MgZnO2 (P4mm): setting the minimum direct gap by strain along [001] under uniaxial stress

This brief seeks the strain along [001] under uniaxial stress that brings the minimum direct gap of MgZnO2 (P4mm) to 2.86 eV within 0.01 eV, using PBEsol in FLEUR. Only the following settings can be calculated: -1.5, -0.75, 0, +0.75 and +1.5 %.

A first run at -0.75 % yields 2.93 eV. The value is too high. With only one run the direction is unknown, so a second run follows at +0.75 %, giving 2.85 eV. That is close enough to 2.86 eV, and the search finishes here.